### Finding a crystal with the wanted band gap among crystals that contain aluminium

The target was a band gap of 1.3 eV, within 0.1 eV, and the candidates were 10 crystals that contain aluminium. I calculated them one at a time with PBEsol in Quantum ESPRESSO.

The table below gives the known mean atomic mass of each candidate.

| candidate | mean atomic mass (u) |
|---|---|
| ZrMn6Al3As3 (P-6m2) | 56 |
| TiAl2Cu (R3m) | 41 |
| AlGaIn4As6 (Cm) | 84 |
| Al3Ga2As2N3 (Cm) | 41 |
| Y6AlInN8 (P-42m) | 49 |
| AlGaBi2O6 (P-6m2) | 61 |
| YAl4InN6 (P3m1) | 33 |
| CrAl3O6 (R3) | 23 |
| AlIn4As5 (I-4m2) | 86 |
| YSc3Al2O9 (P3m1) | 28 |

For crystals that contain aluminium, a higher mean atomic mass had mostly gone with a smaller band gap in earlier results. I chose candidates with that in mind.

The first candidate was AlGaIn4As6, and its band gap came out as 0.0 eV. That was too low, so I took a crystal with a lower mean atomic mass next: AlGaBi2O6, with a mean atomic mass of 61 u. It gave 1.3 eV. The result was within the tolerance, so the search among the crystals ended here after two runs.